The search covered 12 crystals of space group P3m1, and the aim was a band gap of 1.615 eV, within 0.070 eV. The band gap was obtained for each candidate in turn with MS2 in GPAW. Relaxation of the crystal structures had been carried out earlier, with r2SCAN. The table below lists the mean atomic mass of the candidates, which was known before the search began.

| candidate | mean atomic mass (u) |
|---|---|
| AlB2SbP2 | 38.7 |
| Al5InN6 | 27.8 |
| SiC5 | 14.7 |
| In3SbP2 | 88.0 |
| GaB2As3 | 52.7 |
| NbSi2C3 | 30.9 |
| Ga5GeSn2 | 82.3 |
| SiGe5 | 65.2 |
| RuMoCN | 55.8 |
| TiSi2SnO8 | 29.2 |
| Al3GaIn2P6 | 47.2 |
| BSbP2 | 48.6 |

For crystals of space group P3m1, earlier work had found that the band gap tended to be smaller when the mean atomic mass was higher. This served as a guide in choosing candidates.

The first crystal calculated was In3SbP2. Its band gap came out at 0.000 eV. Too low a value led to RuMoCN, whose mean atomic mass of 55.8 u was lower. The calculation gave 0.000 eV. The value lay below the target. The next candidate therefore had a lower mean atomic mass: Al5InN6, with 27.8 u, which gave 1.584 eV. It was thus the crystal that had been looked for, with a result matching the target of 1.615 eV.